Which of 11 crystals of space group Pc has a volume per atom of 22.5 Å³, within 0.4 Å³? We calculate the volume per atom with PET-MAD-S 1.6 in UPET, one candidate at a time.

The following table lists the mean atomic mass of each candidate, which is known beforehand.

```
candidate	mean atomic mass (u)
Mg2SiSnN4	31.43
ZrWO4	56.51
Ta2PN2Cl	76.06
ZrWTe4	130.91
Nb2AsN	68.69
ZrWS4	67.22
ZnSe2C2	49.47
Zn2GeSnN4	47.27
TaNbN2	75.47
HfTiS4	59.10
TaNbAs2	105.92
```

The choice of candidates draws on earlier results for crystals of space group Pc: within this group, a larger volume per atom mostly accompanies a higher mean atomic mass.

The search starts with Nb2AsN. Its volume per atom is 15.3 Å³. We are below the target and move to ZrWTe4, whose mean atomic mass of 130.91 u is higher. This gives 27.9 Å³. From a linear estimate through the last two points, the target requires a mean atomic mass near 104.24 u. The nearest remaining candidate is TaNbAs2, at 105.92 u, which gives 17.5 Å³. After three runs, the search ends without a match. The results so far, together with the rule that guides the search, place the wanted crystal at a mean atomic mass between 105.92 u and 130.91 u, but none of the untried candidates falls in that range. The closest result belongs to TaNbAs2, at 17.5 Å³.